Which of the crystals of space group P4/nmm that contain aluminium has the wanted c-axis Drude plasma energy?

Here the question was which of 10 crystals of space group P4/nmm that contain aluminium reaches a c-axis Drude plasma energy of 4.47 eV, to within 0.30 eV. The candidates were done one after another with PBEsol in the unnamed code.

Previous calculations provide the volume per atom of all candidates, as follows:

```
candidate  volume per atom (Å³)
TiAl                      16.08
AlAg                      16.25
ScHfAl                    21.35
NaAlGe                    21.07
AlCu2                     13.17
AlCu                      13.26
NaAlSi                    20.51
MgAlSi                    17.84
NbAlC                     13.08
NaAlGa                    21.25
```

A helpful pattern from earlier work on crystals of space group P4/nmm that contain aluminium is that those with a larger volume per atom mostly have a lower c-axis Drude plasma energy. We can use that to decide which candidate to try.

For the first run I took AlCu, and the result is 5.92 eV. The value is too high. Going to a larger volume per atom leads to TiAl at 16.08 Å³, which gives 4.39 eV. That is close enough to 4.47 eV, so the search stops with this crystal.